A worked example: biaxial strain in the (0001) plane and the density of TaNbC2 (P-6m2)

Our question: at what biaxial strain in the (0001) plane does the density of TaNbC2 (P-6m2) reach 10.965 g/cm³, within 0.020 g/cm³? We answer it with PET-OMat-S calculations in UPET 0.3.1. Our choice is limited to -2.4, -1.6, -0.8 and 0 %. Any other setting is outside what we can compute.

First try: 0 %. This gives 10.585 g/cm³.

We are too low at the moment. Recall that stretching a crystal usually lowers its density. This points us to −1.6 %, which gives 10.847 g/cm³.

A linear estimate from the last two runs puts the target near −2.32 %. We take the closest setting we have, −2.4 %. The result is 10.977 g/cm³.

That is within the tolerance, so the search ends.